At which pressure does the volume per atom of Li2LaIn (Heusler) come to 22.33 Å³, to within 0.05 Å³? This is answered here by r2SCAN calculations using VASP 6.6.1. Runs are limited to the following settings: 0, 0.5, 1 and 2 GPa.

A first calculation is made at 0 GPa, with the result 22.60 Å³. The current value being too high, the next setting is taken on the side indicated by the fact that pressure lowers the volume per atom. At 1 GPa, 22.08 Å³ is found. The last two runs, joined by a straight line, put the target at roughly 0.52 GPa. The run is made at 0.5 GPa, the nearest available setting, and gives 22.33 Å³. The result agrees with the target, 22.33 Å³, to within the tolerance. The search is therefore stopped.